Search over share of As replaced by Sb for a target mean nearest-neighbour distance of AlBAsN (P-6m2)

For AlBAsN (P-6m2), the share of As replaced by Sb is varied until the mean nearest-neighbour distance comes to 1.88 Å within 0.01 Å. Method: PBE+D3(BJ), program: VASP. Runs are possible only at the following settings: 0, 25, 50, 75 and 100 %.

The first run is made at 25 %. Result: 1.90 Å. This is too high. The direction is not known from one run, so a second run is made at 0 %. It gives 1.88 Å. This is within the tolerance, and the search ends.